### Searching among crystals of space group P3m1 that contain arsenic for a chosen density

To find which of 12 crystals of space group P3m1 that contain arsenic reaches a density of 4.968 g/cm³ within 0.070 g/cm³, candidates are calculated in turn with optB88-vdW in SIESTA 5.4.2. The table below gives the known mean atomic mass of every candidate.

| candidate | mean atomic mass (u) |
|---|---|
| AlGaIn4As6 | 84 |
| Ga3InAsN3 | 55 |
| Mn2AsBr | 66 |
| GaInAsP | 73 |
| Ge2SbAsTe5 | 109 |
| Al2InAs3 | 66 |
| Al2GaAsP2 | 43 |
| Sn2SbAsTe5 | 119 |
| In4SbAs2P | 95 |
| Pb2SbAsTe5 | 139 |
| GaInAs2 | 84 |
| In2AsP | 84 |

In earlier results for crystals of space group P3m1 that contain arsenic, candidates with a higher mean atomic mass have mostly had a higher density. This is used here to narrow the choice.

1. The first calculation, for In4SbAs2P, yields a density of 5.128 g/cm³.
2. Since the last result is too high, AlGaIn4As6 is chosen next for its lower mean atomic mass of 84 u. The calculation gives 4.980 g/cm³.

This is the crystal the search was looking for, so no further candidates need to be checked.